At which biaxial strain in the (001) plane does the in-plane stress of Fe3Ni2 (P4/mmm) come to −5.902 GPa, within 0.500 GPa? Calculations with PBE, carried out in VASP 6.6.1, are used to answer this. A run may be performed at each of the settings -2.4, -1.2, +1.2 and +2.4 %, but at no other setting.

Starting at +1.2 %, the calculation gives 2.385 GPa.

It is known that more stretching needs more tensile stress. As the value so far is too high, the next setting lies on the side this indicates, and the run at −1.2 % gives −2.541 GPa.

The straight line through the two most recent results meets the target at roughly −2.8 %. At −2.4 %, the nearest setting available, the result is −6.140 GPa.

The target is reached at −2.4 %, where the result is −6.140 GPa. This required three runs.